# Exercise: tuning the band gap of ZnO (zinc blende) through the pressure

Problem: at which pressure does the band gap of ZnO (zinc blende) reach 0.73 eV, within 0.01 eV? We answer this with calculations using PBEsol in Quantum ESPRESSO 7.5. Only the settings 0, 5, 10 and 15 GPa are available for the calculations.

A first calculation at 5 GPa yields 0.66 eV. That is too low. A single point does not show the trend. A run at 0 GPa gives 0.62 eV.

A straight line through the last two runs reaches the target at about 13.7 GPa. The nearest available setting is 15 GPa. It gives 0.73 eV. The tolerance is met. The search took three runs.